**Tuning the mean nearest-neighbour distance of CoPd4PtSi3 (Pm) by shear strain between [001] and [010]**

Using VASP with PBEsol, I looked for the shear strain between [001] and [010] at which the mean nearest-neighbour distance of CoPd4PtSi3 (Pm) came to 2.4107 Å, allowing a deviation of 0.0007 Å. I was limited to runs at 0, +2.25, +4.5 and +6.75 %, so no intermediate settings were tried.

My first run was at 0 %. It gave 2.4133 Å. The result from the first run, made at an end setting, was too high. Because no setting existed past that end, the search could only continue in one direction, and +4.5 % gave 2.4051 Å. A linear estimate from the previous two points gave about +1.4 %. I ran the nearest available setting, +2.25 %, which gave 2.4109 Å. With that run inside the tolerance, the search was complete after three runs.